The aim here is to find the pressure for which BN (wurtzite) has a phonon-limited hole mobility at 300 K of 511.5 cm²/(V s), within 4.0 cm²/(V s), using PBEsol calculations in Quantum ESPRESSO. For the mobility, the bands were fitted to HSE06 in VASP, and the electron–phonon couplings come from a GGA in Quantum ESPRESSO. Runs are limited to 0, 2.5, 5, 7.5 and 10 GPa, and no intermediate settings are available.

The initial calculation at 0 GPa yields 486.9 cm²/(V s). A value that is too low at the outermost setting leaves only one direction for the search. The next run therefore used 2.5 GPa, and the value obtained was 508.8 cm²/(V s). This value, 508.8 cm²/(V s) at 2.5 GPa, meets the target of 511.5 cm²/(V s), so two runs were sufficient.